The pressure is sought at which the maximum zone-centre phonon frequency without LO shift of ZrO2 (fluorite) comes to 621.2 cm⁻¹, within 2.0 cm⁻¹. The maximum zone-centre phonon frequency without LO shift is calculated with PBEsol in GPAW. Given: calculations can be carried out at 0, 4, 8, 12 and 16 GPa and at no intermediate or further setting.

Run 1 (0 GPa): 570.9 cm⁻¹. The starting setting was at one end of the range, and it fell short. Hence only settings on the opposite side are left, and 4 GPa is tried next, giving 584.0 cm⁻¹. A straight line through the last two runs reaches the target at about 15.4 GPa. The nearest available setting is 16 GPa, which gives 620.2 cm⁻¹. This is close enough to the target, and the search ends here after three runs.